We look for a crystal among 11 sheets that contain tellurium whose ionisation energy is 5.06 eV, to within 0.04 eV. Each candidate is calculated separately with r2SCAN, using GPAW 26.7.0. We took the crystal structures from an earlier relaxation with PBE+D3(BJ). Previous calculations provide the band gap of all candidates, and we summarise them in the table that follows.

```
candidate	form	band gap (eV)
Cr2SiGeTe6	single layer	0.63
WTeS	2 layers	0.55
GaTe	parallel, Te over Te	1.39
Sb2Te2Se	3 layers	0.36
HfTeS	parallel, S over a hollow	0.22
Bi2Te2Se	turned 180°, Te over Te	0.98
InTe	single layer	1.96
CrSiTe3	single layer	0.80
Sb2Te3	2 layers	0.53
Bi2Te2S	single layer	1.25
Hf3Te2SeS3	single layer	0.39
```

For sheets that contain tellurium, earlier results indicate that the ionisation energy is mostly higher when the band gap is larger. The next candidate is chosen with this in mind. We start with Bi2Te2Se and obtain an ionisation energy of 5.37 eV. That is too high, so a crystal with a smaller band gap is next: CrSiTe3, with a band gap of 0.80 eV. It gives 5.09 eV. The search is complete: this is the crystal we were after, found after two runs.